Among 13 crystals that contain aluminium, one with a band gap of 6.59 eV is wanted. Results within 0.07 eV count as a match. The band gap comes from SCAN calculations in VASP, done for one candidate after another. A relaxation with r2SCAN was done first. The calculations here use the resulting structures.

The mean atomic mass does not need to be calculated. The table lists it for every candidate.

| candidate | structure | mean atomic mass (u) |
|---|---|---|
| AlGa2In3As6 | Cm | 80.03 |
| Al2Ga5InSb2P6 | Fmm2 | 59.17 |
| Al2Cu | I4/mcm | 39.17 |
| Al5GaSbAs3P2 | Cm | 51.09 |
| Al2GaInSbP3 | P1 | 56.65 |
| Al2InSb3 | P3m1 | 89.01 |
| Al2SiO5 | P-1 | 20.26 |
| Sr2TaAlO6 | P4/mmm | 47.92 |
| Al8Sb3As3P2 | P3m1 | 54.24 |
| Al2GaB3Sb6 | P3m1 | 73.89 |
| AlWMo2 | P2/m | 100.68 |
| HfAl2MoO8 | Cm | 38.03 |
| Al3NiPtRu | C2/m | 72.63 |

We use a trend to guide the search. For crystals that contain aluminium, earlier results link a higher mean atomic mass to a smaller band gap in most cases.

I started with AlWMo2. The calculation gives 0.00 eV. This result is too low. So the next candidate should have a lower mean atomic mass. I chose Al2SiO5, with a mean atomic mass of 20.26 u. It gives 6.58 eV. The target of 6.59 eV is met within the tolerance. The search over crystals took two runs.